For AlGaAsP (Pmc2_1), which pressure gives a lattice parameter b of 6.777 Å, within 0.003 Å? We answer this with calculations in VASP, using PBEsol. The choice of settings is limited to 0, 0.5, 1, 1.5 and 2 GPa, and no further values can be calculated.

We begin at 1.5 GPa, which gives 6.747 Å. The current value is too low. It is known that pressure usually shortens the lattice parameters, so the appropriate next step is 0.5 GPa, for which the value is 6.775 Å. That is close enough to the target to count, and the search ends here.